We look for the share of La replaced by Lu that brings the density of states near the Fermi level of La (P6_3/mmc) to 1.481 states/eV per atom, with a tolerance of 0.003 states/eV per atom, using WC calculations in SIESTA. Each crystal structure was first relaxed with PBEsol, and the calculations were then performed on the relaxed structures. Calculations can only be run at the following settings: 0, 2.78, 6.25 and 25 %.

The first calculation is made at 6.25 % and gives 1.447 states/eV per atom. The result is below the target. To find which way to go, we make a second run at 25 %, which gives 1.335 states/eV per atom. A straight line through the last two runs reaches the target at about 0.6 %. The nearest available setting is 0 %, which gives 1.488 states/eV per atom. Since the target falls between the values obtained at 0 % and 6.25 %, we try 2.78 %, which lies between them, and obtain 1.480 states/eV per atom. The target of 1.481 states/eV per atom is met within the tolerance, and the search ends here. An interpolation between the runs suggests that the value would be exactly 1.481 states/eV per atom at roughly 2.43 %.